Among 17 crystals of space group P3m1 that contain chlorine, we seek one whose formation energy equals −0.2938 eV/atom within 0.0600 eV/atom, evaluating the candidates one after another with PET-OMat-S in UPET 0.3.1. The candidates and their mean nearest-neighbour distances, known from earlier calculations, are listed below.

| candidate | mean nearest-neighbour distance (Å) |
|---|---|
| Hg2PCl | 2.5782 |
| Cs3BiSbCl9 | 2.8916 |
| CuAg2Br2Cl | 2.7601 |
| MgCdAsCl | 2.5731 |
| CuAu2Br2Cl | 2.7258 |
| Cd2SbCl | 2.8013 |
| K2CuBr2Cl | 2.9562 |
| Au2BrCl | 2.4320 |
| Li2CuBr2Cl | 2.5875 |
| CuAuCl2 | 2.2989 |
| Cu2NCl | 2.0066 |
| Cd2AsCl | 2.6493 |
| Ca2SbCl | 2.9120 |
| Mg2SbCl | 2.6325 |
| LiAgCl2 | 2.4414 |
| Fe2NCl | 1.9837 |
| Cd2PCl | 2.5705 |

Since earlier results for crystals of space group P3m1 that contain chlorine show a larger mean nearest-neighbour distance mostly accompanying a lower formation energy, the search among them relied on this tendency. Starting with Cs3BiSbCl9, the calculated formation energy is −1.6473 eV/atom. This is too low, so a crystal with a smaller mean nearest-neighbour distance comes next: CuAuCl2, whose mean nearest-neighbour distance is 2.2989 Å. It gives −0.2734 eV/atom. The search thus ends with this crystal as the one that was sought.